# Screening crystals of four elements for a target minimum direct gap

I want to find which of the 11 crystals of four elements reaches a minimum direct gap of 3.439 eV, within 0.100 eV. To answer this I calculate one candidate at a time with PBE in the unnamed plane-wave code. The table below lists the formation energy of each candidate from earlier calculations.

| candidate | formation energy (eV/atom) |
|---|---|
| Mg2TiSiO6 (R3) | −2.789 |
| SiGeSnN4 (P2_1/m) | −0.172 |
| GaInAsP (I2_12_12_1) | −0.301 |
| YSc2In3N6 (Cm) | −0.705 |
| SrCaHf2O6 (P4/mmm) | −3.232 |
| Cs3La3Si2Br4 (Cc) | −1.116 |
| GaCuAsCl (I2_12_12_1) | −0.275 |
| ScGaIn2O6 (P-6m2) | −2.078 |
| Sr4HgSnS6 (P-3m1) | −1.479 |
| Sc4AlInN6 (C2) | −1.324 |
| HfZn2SnO6 (R3) | −2.031 |

Earlier results for crystals of four elements show that those with a higher formation energy mostly have a smaller minimum direct gap. This relation guides the choice among the candidates. I began with YSc2In3N6. Its minimum direct gap comes out as 1.515 eV. That is too low, so the next candidate should have a lower formation energy. I chose Mg2TiSiO6, whose formation energy is −2.789 eV/atom. It gives 3.451 eV. This crystal meets the criterion, so I stopped after two runs.